Finding a crystal with a set transverse speed of sound among crystals that contain oxygen

The question is which of 14 crystals that contain oxygen reaches a transverse speed of sound of 2.7 km/s, within 0.1 km/s. We answer it by calculating one candidate after the other with PET-OMAD-S in UPET. The table below lists the mean atomic mass of each candidate, which is already known.

```
candidate   structure  mean atomic mass (u)
AlBO3            R-3c                 17.16
SnSiO4         I4_1/a                 35.13
MgWH2O5           P-1                 32.24
HfSi2SnO8        Cmmm                 40.11
SiO2           rutile                 20.03
Ca2Nb2O7         C2/m                 34.36
Zn4Se3O         P-43m                 64.30
Li6CrSiO8          Pm                 15.61
Ba3In2O5F2     I4/mmm                 63.30
NaCoO2           R-3m                 28.48
WMoO6           Fm-3m                 46.97
InPO4        I4_1/amd                 34.96
LuVO4        I4_1/amd                 48.32
BaTiO3            R3m                 46.64
```

Earlier results for crystals that contain oxygen show that those with a higher mean atomic mass mostly have a lower transverse speed of sound. We use this to guide the choice.

1. Starting with Zn4Se3O, we obtain 2.4 km/s.
2. Since we are below the target, we choose a crystal with a lower mean atomic mass. Ba3In2O5F2, at 63.30 u, gives 2.4 km/s.
3. We fall short of the target, so the next candidate is LuVO4, with a lower mean atomic mass of 48.32 u. Its result is 2.8 km/s.

That is close enough to the target of 2.7 km/s, so this crystal is our answer.